## Searching crystals that contain niobium for a chosen minimum direct gap

The search is for one of 8 crystals that contain niobium with a minimum direct gap of 0.7 eV, give or take 0.1 eV. Each candidate is calculated in turn with LDA in Elk. The crystal structures were relaxed beforehand with PBEsol, a different method from the one used for these values. The table below gives the mean atomic mass, which is known for all candidates:

| candidate | structure | mean atomic mass (u) |
|---|---|---|
| NaNbS2 | P6_3/mmc | 45.0 |
| TaNbN2 | Imm2 | 75.5 |
| NaNbSe2 | P6_3/mmc | 68.5 |
| RbNbO3 | Amm2 | 45.3 |
| NbN | I4_1md | 53.5 |
| YNbO4 | P-4m2 | 41.0 |
| LiNbO3 | Amm2 | 29.6 |
| NaNbO3 | Amm2 | 32.8 |

Earlier results for crystals that contain niobium offer a useful guide: those with a higher mean atomic mass mostly have a smaller minimum direct gap. The first candidate is NaNbSe2, with a minimum direct gap of 1.2 eV. The result is above the target, so we turn to a crystal with a higher mean atomic mass, namely TaNbN2 (75.5 u), which gives 0.6 eV. This crystal fits the target of 0.7 eV, and the search ends here.